In this exercise, we search 12 crystals of two elements for one with a density of 2.49 g/cm³, to within 0.30 g/cm³. Each candidate is calculated separately with PBE in VASP 6.6.1.

Each candidate comes with a known mean atomic mass, shown in this table.

| candidate | structure | mean atomic mass (u) |
|---|---|---|
| MoTe5 | P4/mmm | 122.3 |
| HfTe4 | P-43m | 137.8 |
| Re3Pb | I4/mmm | 191.5 |
| Sb8H | Pm-3m | 108.3 |
| Na3Nb | Cu3Au type | 40.5 |
| PdCl4 | C2 | 49.6 |
| Ge2Sn | I4/mmm | 88.0 |
| SiC | I-4m2 | 20.0 |
| Hg2Te3 | P-3m1 | 156.8 |
| Zr2W | P-6m2 | 122.1 |
| Ca2S3 | R-3m | 35.3 |
| HgTe | P6_3/mmc | 164.1 |

Earlier results for crystals of two elements show that those with a higher mean atomic mass mostly have a higher density. We use this to guide the choice.

The first candidate is HfTe4, and its density comes out as 6.49 g/cm³. The result is above the target. We therefore pick a crystal with a lower mean atomic mass, Ge2Sn (88.0 u), and get 6.64 g/cm³. With Ge2Sn, the result moved the wrong way. The rule of thumb does not always hold, so other things besides the mean atomic mass matter. The search continues. We need a lower result, which points to a lower mean atomic mass. Ca2S3, with 35.3 u, gives 2.39 g/cm³. The result is within the tolerance, and this crystal is the one the search was after.